The task is to find the biaxial strain in the (0001) plane that brings the maximum zone-centre phonon frequency without LO shift of GaAlN2 (R3m) to 715.16 cm⁻¹. A deviation of up to 0.50 cm⁻¹ is accepted. We use PET-MAD-S 1.6 in UPET. The available settings are 0, +1, +2 and +3 %. No others can be used.

A first run at 0 % gives 720.28 cm⁻¹.

The search started from an extreme setting. That run gave a value that was too high. All remaining settings therefore lie on one side. The next choice was +1 %, which gave 714.93 cm⁻¹.

The result lies within the tolerance. No further runs are needed.

An interpolation between the runs gives about +0.96 % for exactly 715.16 cm⁻¹.